We want the biaxial strain in the (0001) plane at which Ga3InSe3S (P3m1) has a minimum direct gap of 1.03 eV, to within 0.04 eV. To find it we run optB88-vdW in VASP at several settings. Keep in mind that the geometries were taken from a PBE+D3(BJ) relaxation done beforehand. Runs are possible only at -2, -1, 0, +1 and +2 %.

Starting point: 0 %, which gives 0.64 eV. Below target. To learn which way the value moves, we run at -2 % as well and obtain 1.05 eV. That is within the tolerance, so the search ends here.